## Matching the minimum direct gap to a target across crystals of three elements

Task: among 11 crystals of three elements, find one with a minimum direct gap of 3.268 eV ± 0.100 eV. Each candidate is calculated separately with PBE+D3 in Quantum ESPRESSO. Geometries come from an earlier relaxation with r2SCAN. The mean atomic mass of each candidate is already known:

| candidate | structure | mean atomic mass (u) |
|---|---|---|
| Sn2TeS3 | C2 | 76.9 |
| Si3As3N | P6_3/m | 46.1 |
| Si7PbC8 | P3m1 | 31.2 |
| CdZnS2 | Ima2 | 60.5 |
| Mg2ZnO3 | P-3m1 | 27.0 |
| KNO3 | R3m | 20.2 |
| Si7GeC8 | P3m1 | 22.8 |
| MgZn2O3 | P6_3mc | 33.8 |
| InAgS2 | I-42d | 71.7 |
| K2CuSb | Cmcm | 65.9 |
| AgGaS2 | I-42d | 60.4 |

Among crystals of three elements, a higher mean atomic mass has mostly gone with a smaller minimum direct gap in earlier results, and the search uses this.

First run: CdZnS2, giving 1.399 eV. Below the target. Next is Si7GeC8, whose mean atomic mass is lower at 22.8 u, with a result of 3.272 eV. The crystal fits the target 3.268 eV. The search is finished.